The biaxial strain in the (010) plane at which the density of Ge2BiSbTe5 (Cm) attains 6.292 g/cm³, within 0.009 g/cm³, was located by means of CHGNet 0.3.0 calculations in the chgnet package. Runs are available at 0, +1, +2 and +3 % and at no other settings.

The first calculation, at +2 %, gave 6.239 g/cm³.

The value obtained so far was too low. Since stretching a crystal usually lowers its density, the next run used +1 %, which gave 6.297 g/cm³.

The target is satisfied at +1 %, where the value is 6.297 g/cm³. This required two runs.